We have 13 crystals that contain silicon and want one with a volume per atom of 16.16 Å³, allowing 0.50 Å³. Calculations with rVV10 in the unnamed plane-wave code are made for one candidate at a time. We start from the mean atomic mass of the candidates, known in advance and given in the following table.

\begin{tabular}{lrr}
\hline
candidate & structure & mean atomic mass (u) \\
\hline
Al2Si4O11 & P-1 & 20.1 \\
SiF4 & C2/c & 20.8 \\
Si6GeSn2PbC6 & Pm & 47.4 \\
ZrPtSi2 & Pmn2\_1 & 85.6 \\
SiSnPbC & P3m1 & 91.5 \\
HfSiSnC & R3m & 84.3 \\
ZrSi3Ge2C2 & P3m1 & 43.1 \\
Al2Si2TeS & P2/m & 45.0 \\
ZnAl2SiAs4 & I-42m & 55.9 \\
Si2Te & Cmcm & 61.3 \\
SiSe2 & C222\_1 & 62.0 \\
ZnSiGe2O5 & P3m1 & 35.4 \\
BaAlSiH & P3m1 & 48.4 \\
\hline
\end{tabular}

Earlier results for crystals that contain silicon show that those with a higher mean atomic mass mostly have a larger volume per atom. We use this to guide the choice.

The search opens with ZnSiGe2O5. Its volume per atom is 13.32 Å³.

The result is below the target. We therefore try Si6GeSn2PbC6, with a higher mean atomic mass of 47.4 u, and obtain 16.11 Å³.

This crystal meets the requirement, which completes the search.